## Finding the biaxial strain in the (0001) plane that gives AlBN2 (P3m1) the wanted mean nearest-neighbour distance

The goal is to find the biaxial strain in the (0001) plane at which the mean nearest-neighbour distance for AlBN2 (P3m1) comes to 1.6362 Å, within 0.0020 Å. I ran r2SCAN calculations in GPAW 26.7.0 at several settings. Runs are limited to -4.5, -3, -1.5 and 0 %, and no other settings are available.

The first run, at -1.5 %, gives 1.6328 Å. The current value is too low, and stretching a crystal usually moves its atoms apart. That makes 0 % the sensible next step. It gave 1.6412 Å. The target of 1.6362 Å falls between the results for -1.5 % and 0 %, two neighbouring settings, yet neither one is close enough. -1.5 % comes nearest at 1.6328 Å. Interpolating linearly between them puts the target at roughly -0.9 %.